At what biaxial strain in the (001) plane does the maximum zone-centre phonon frequency without LO shift of Si3Ge5 (P-43m) reach 398.9 cm⁻¹, within 0.6 cm⁻¹? We answer this with calculations using PBE in GPAW. Only the following settings are available for runs: -1, -0.5, 0, +0.5 and +1 %.

Starting at +1 %, we find 387.7 cm⁻¹. An initial calculation at the limit of the range gave a value below the target. Only settings in one direction are therefore left, and 0 % follows with 392.9 cm⁻¹. A straight line through the last two runs reaches the target at about −1.15 %. The nearest available setting is −1 %, which gives 398.8 cm⁻¹. We have reached the target of 398.9 cm⁻¹ within the tolerance, which ends the search.